Goal: a bulk modulus of 42.11 GPa, within 10.00 GPa. Candidates: 11 crystals of three elements. Method: PET-OMat-S in UPET, one candidate per run.

The table lists the mean nearest-neighbour distance for each candidate. These values come from earlier calculations.

| candidate | structure | mean nearest-neighbour distance (Å) |
|---|---|---|
| Mn4Ni7Pt5 | Cmm2 | 2.5744 |
| TaNb3N4 | C2 | 2.2348 |
| VCrP2 | P-3m1 | 2.3471 |
| Mg6Te5S | Cm | 2.6997 |
| Al3CoCu | P3m1 | 2.4337 |
| ZrW3N4 | P3m1 | 1.9908 |
| AuIrS2 | R-3m | 2.3350 |
| Ni2Cu4Pt | R3m | 2.5229 |
| In3SbP2 | I-4m2 | 2.6481 |
| NbMoN2 | Pmm2 | 2.2049 |
| HfV3O8 | Immm | 1.9450 |

Earlier results for crystals of three elements show that a larger mean nearest-neighbour distance mostly goes with a lower bulk modulus. This guides the choice.

1. The search begins with ZrW3N4, which gives 240.80 GPa.
2. This is too high. So the next crystal should have a larger mean nearest-neighbour distance. We take Ni2Cu4Pt, with mean nearest-neighbour distance 2.5229 Å. It gives 174.61 GPa.
3. Above the target. Next candidate: Mg6Te5S, with a larger mean nearest-neighbour distance of 2.6997 Å. Result: 36.14 GPa.

So the search ends with this crystal, close enough to 42.11 GPa.